The target is a lattice parameter b of 4.134 Å for TiSi (Cmmm), with an accepted deviation of 0.005 Å. The required pressure is found from a series of r2SCAN calculations in VASP 6.6.1. No setting other than 0, 2.5, 5 and 7.5 GPa can be used in a run.

The initial setting is 7.5 GPa, for which the calculation gives 4.031 Å. Because pressure usually shortens the lattice parameters and the current value is too low, 2.5 GPa is chosen for the next run. It yields 4.098 Å. The last two runs are joined by a straight line, which meets the target at roughly -0.2 GPa. A run at 0 GPa, the nearest available setting, yields 4.137 Å. With this result inside the tolerance, the search is complete after three runs.